The task is to find the thickness of a film with (10-10) faces at which GaAs (wurtzite) has an ionisation energy of 5.687 eV, to within 0.020 eV. I use HSE06@PBE in GPAW for the runs. The geometries come from a prior relaxation carried out with PBE. Calculations can be run at 3.5, 7, 10.6 and 14.1 Å, but not at values in between or beyond these.

The first run, at 10.6 Å, gives 5.275 eV. Too low so far. I need a second point to see the direction, and the run at 14.1 Å gives 5.236 eV. The last change made things worse, so I switch to 7 Å on the opposite side. The result is 5.354 eV. The change helped but not enough. Going on to 3.5 Å, I get 5.694 eV. This result is close enough to the target of 5.687 eV, and I end the search after four runs.

I collect all of the runs in the following table, in the order in which they were made.

```
thickness (Å)	ionisation energy (eV)
10.6	5.275
14.1	5.236
7	5.354
3.5	5.694
```